A crystal with a set band gap among crystals with the wurtzite structure

Goal: among 12 crystals with the wurtzite structure, one with a band gap of 9.317 eV, within 0.200 eV. Candidates run one by one with HSE06 in VASP. Before these runs, each structure was relaxed with PBE. Each candidate with its known mean atomic mass:

```
candidate  mean atomic mass (u)
HgS                       116.3
ZnO                        40.7
ZnS                        48.7
AgCl                       71.7
InBi                      161.9
BeO                        12.5
PbSe                      143.1
MgS                        28.2
MgSe                       51.6
HgTe                      164.1
ZnSe                       72.2
BSb                        66.3
```

For crystals with the wurtzite structure, earlier results link a higher mean atomic mass mostly to a smaller band gap, which guides the next choice.

1. Run 1 is ZnO, with band gap at 2.393 eV.
2. The result is too low, so BeO follows, its mean atomic mass lower at 12.5 u. Result 9.299 eV.

This crystal meets the target of 9.317 eV within tolerance. Search ends.